The target is a volume per atom of 11.793 Å³ for MnFeNiPt (Pmmm), within 0.010 Å³. We calculate with PET-OMat-S in UPET 0.3.1 to locate the pressure that gives it. Runs are available at 0, 1.5, 3 and 4.5 GPa and at no other setting.

Our first run uses 0 GPa and returns 11.913 Å³.

It is known that pressure lowers the volume per atom. As the present result is too high, the search continues with 1.5 GPa and finds 11.824 Å³.

The last step goes the right way but not far enough, so we continue to 3 GPa. It gives 11.752 Å³.

No available setting meets the tolerance. The neighbouring settings 1.5 GPa and 3 GPa bracket the target of 11.793 Å³, yet both miss it. Of the two, 1.5 GPa comes closest at 11.824 Å³. Linear interpolation places the target at about 2.1 GPa.